# Locating a crystal of a given ionisation energy among films with (100) faces

Among 11 films with (100) faces, we look for an ionisation energy of 4.239 eV, within 0.100 eV, and run r2SCAN in the unnamed plane-wave code on one candidate at a time. The table below lists the band gap of every candidate from earlier calculations.

| candidate | crystal structure | film | band gap (eV) |
|---|---|---|---|
| CaCu2O3(100) | Pmmn | 8.1 Å | 0.471 |
| ThSiO4(100) | I4_1/amd | 10.7 Å | 4.917 |
| Ag2GeTeS2(100) | Imm2 | 8.3 Å | 1.307 |
| Ca2PtO4(100) | Pbam | 8.6 Å | 0.627 |
| MgFeF4(100) | Cmmm | 13.3 Å | 0.396 |
| In3SbAsP(100) | Imm2 | 6.5 Å | 0.430 |
| SiGeO4(100) | Cmmm | 12.3 Å | 3.716 |
| ZnHgSe2(100) | Pna2_1 | 10.7 Å | 1.197 |
| Zn4BeTe2Se3(100) | Imm2 | 8.1 Å | 2.210 |
| KAgSb2S4(100) | C2 | 6.8 Å | 1.928 |
| Zn5TeSe2S2(100) | Imm2 | 8.0 Å | 1.990 |

Among films with (100) faces, a larger band gap mostly goes with a higher ionisation energy, according to earlier results. The search uses this to pick the next candidate.

Our first calculation, on Zn5TeSe2S2(100), returns 5.467 eV. Since the value lies above the target, we choose a smaller band gap and calculate CaCu2O3(100) (0.471 eV), which gives 4.308 eV. It is the crystal the search is after, so no further candidate is checked.